**Lattice parameter b as the selection criterion among crystals of space group P2/m that contain sulfur**

Which of 9 crystals of space group P2/m that contain sulfur has a lattice parameter b of 3.3246 Å, within 0.0300 Å? To answer this, PBEsol calculations in GPAW were run for one candidate at a time. The table below gives the known mean atomic mass of every candidate.

| candidate | mean atomic mass (u) |
|---|---|
| MnCr3S4 | 42 |
| Sn3SeS2 | 83 |
| MgPb7S8 | 108 |
| Ge3SeS2 | 60 |
| Pb3SeS2 | 127 |
| AuBiS4 | 89 |
| KYSO | 44 |
| CoAsS | 55 |
| Cd2Sn4Se3S3 | 86 |

The search drew on earlier results for crystals of space group P2/m that contain sulfur, in which a higher mean atomic mass mostly coincided with a larger lattice parameter b.

For AuBiS4, the first candidate, the result was 3.7425 Å.

Since the value exceeded the target, CoAsS was chosen for its lower mean atomic mass of 55 u. Its result was 3.3447 Å.

The match was found here, after two runs.